### Search among crystals of space group P-4m2 that contain arsenic for a wanted elastic constant C33

Using UPET 0.3.1 with PET-OMat-S, the elastic constant C33 was computed candidate by candidate to find which of 9 crystals of space group P-4m2 that contain arsenic comes to 94.00 GPa within 3.00 GPa.

The mean nearest-neighbour distance of each candidate, known from earlier calculations, is listed in the following table.

<table>
<tr><th>candidate</th><th>mean nearest-neighbour distance (Å)</th></tr>
<tr><td>In3AgAs2Te2</td><td>2.7306</td></tr>
<tr><td>TiAl2GaSb2As2</td><td>2.5860</td></tr>
<tr><td>Fe2CuAuAs2</td><td>2.5071</td></tr>
<tr><td>Hf2AlAsTe2</td><td>2.8302</td></tr>
<tr><td>Ga2AsN</td><td>2.1636</td></tr>
<tr><td>Al3CuAs2Se2</td><td>2.4520</td></tr>
<tr><td>Li2MnCoAs2</td><td>2.4898</td></tr>
<tr><td>Al2AsP</td><td>2.4177</td></tr>
<tr><td>AlInAs2</td><td>2.5424</td></tr>
</table>

The choice of candidates was guided by earlier results for crystals of space group P-4m2 that contain arsenic, in which those with a larger mean nearest-neighbour distance mostly show a lower elastic constant C33.

The search opens with Hf2AlAsTe2, whose elastic constant C33 comes out at 30.32 GPa.

Since the value falls short, a candidate with a smaller mean nearest-neighbour distance comes next. That is AlInAs2 (2.5424 Å), which gives 83.47 GPa.

The linear estimate based on the last two results is a mean nearest-neighbour distance of about 2.4854 Å. Of the candidates not yet calculated, Li2MnCoAs2 (2.4898 Å) lies nearest and yields 95.32 GPa.

Because this result lies within the tolerance, this crystal is the one sought, identified after three runs.